## Target Young's modulus of BaS (rock salt): search over the share of Ba replaced by Sr

The aim is to find the share of Ba replaced by Sr at which the Young's modulus of BaS (rock salt) reaches 74 GPa within 1 GPa. Each run uses PET-OMAD-S in UPET. Only the settings 0, 25, 75 and 100 % are available for calculation.

The search starts at 25 %, which gives 65 GPa.

The value is too low. The direction is not yet known, so a further run is made at 0 %. It yields 61 GPa.

A straight line through the last two runs reaches the target at about 81 %. The nearest available setting is 75 %, which gives 74 GPa.

The target is met within the tolerance. The search ends with this run.

The following table gives every run described above, in the order of execution.

| share replaced (%) | Young's modulus (GPa) |
|---|---|
| 25 | 65 |
| 0 | 61 |
| 75 | 74 |